Using rev-vdW-DF2 in Quantum ESPRESSO 7.5, we calculate the formation energy of 10 crystals of space group P2_1/m one by one until we find a value within 0.0200 eV/atom of -0.3633 eV/atom. The table below lists the volume per atom of each candidate, taken from earlier calculations.

\begin{tabular}{lr}
\hline
candidate & volume per atom (Å³) \\
\hline
Ge2TeSe & 25.57 \\
Sn2SeS3 & 24.02 \\
Sn2TeSe & 29.77 \\
TiMoTeSe3 & 22.25 \\
PbCSNCl & 20.68 \\
GeSnSe2 & 25.49 \\
GeBiSbTe4 & 31.80 \\
Sn2SeS & 26.06 \\
Sn3S2 & 26.64 \\
GeSnSeS & 24.19 \\
\hline
\end{tabular}

Earlier results for crystals of space group P2_1/m show that those with a larger volume per atom mostly have a higher formation energy. We use this to guide the choice of the next candidate.

First up is GeBiSbTe4, with a calculated formation energy of -0.1514 eV/atom.

To bring the value down toward the target, we try a smaller volume per atom. Sn3S2, at 26.64 Å³, gives -0.3108 eV/atom.

The last two results, joined by a straight line, indicate a volume per atom of about 24.94 Å³. The next candidate is therefore GeSnSe2, whose volume per atom of 25.49 Å³ is closest, and the calculation gives -0.3515 eV/atom.

That result is within the tolerance, so this crystal is the one sought.